The band gap of Na4Br3Cl (Pm-3m) should reach 4.374 eV, within 0.010 eV. The pressure needed for this is found from rev-vdW-DF2 calculations in VASP. Calculations are available only at the following settings: 0, 0.5, 1, 1.5 and 2 GPa.

The run at 0 GPa comes first and gives 4.309 eV. Since the first run sat at the edge of the available settings and fell short, the next run uses 0.5 GPa from the remaining side. The result is 4.378 eV. At 0.5 GPa, the result of 4.378 eV meets the target. In all, two runs were made. Between the runs, an interpolated value of exactly 4.374 eV lies at about 0.471 GPa.